### Finding the pressure that gives HgTe (zinc blende) the wanted volume per atom

Using r2SCAN-L in VASP, I search for the pressure at which the volume per atom of HgTe (zinc blende) equals 35.4 Å³, within 0.2 Å³. For this question, I am limited to 0, 1, 2 and 4 GPa.

The first run, at 0 GPa, gives 36.4 Å³. My result is too high at this point. Since pressure lowers the volume per atom, the next setting should be 1 GPa. It gives 35.5 Å³. With this I have reached 35.4 Å³ within the tolerance, after two runs in all.